Our question concerns CuAu (P4/mmm): what thickness of a film with (110) faces brings its mean nearest-neighbour distance to 2.653 Å, give or take 0.003 Å? To find out, we run PBEsol calculations in GPAW. The set of possible settings is fixed: runs can be made at 4, 8, 12 and 16 Å, but not at any other value.

As a starting point we take 16 Å, and the result is 2.667 Å.

Since the first run already sat at an end of the range and came out too high, the search can only move the other way. 8 Å gives 2.653 Å.

Since the value now falls within the tolerance, no further runs are needed, and the search finishes after two runs.